The question here is at which strain along [001] under uniaxial stress the volume per atom of SnO (Pmn2_1) reaches 18.430 Å³, within 0.010 Å³. We answer it with PBE+D3(BJ) calculations in VASP 6.6.1. Runs can be done at -1, -0.5, 0, +0.5 and +1 %, but not at any setting in between or beyond.

At -0.5 %, the first result is 18.485 Å³.
Physics helps here: stretching a crystal usually gives it more volume. As the current value is too high, we move to -1 %. The result is 18.432 Å³.
This lies within the tolerance, and we stop here after two runs.